**Which biaxial strain in the (001) plane gives ZrAlCN (P4/mmm) the wanted density**

I looked for the biaxial strain in the (001) plane at which the density of ZrAlCN (P4/mmm) comes to 5.53 g/cm³, within 0.01 g/cm³, using PBEsol in VASP 6.6.1. The available settings for runs are -1.5, -0.75, 0, +0.75 and +1.5 %, and no others.

At 0 %, the first run gives 5.42 g/cm³. The value so far is too low. Since stretching a crystal usually lowers its density, the next run was -1.5 %, which gave 5.53 g/cm³. This lies within the tolerance of the target, which ends the search.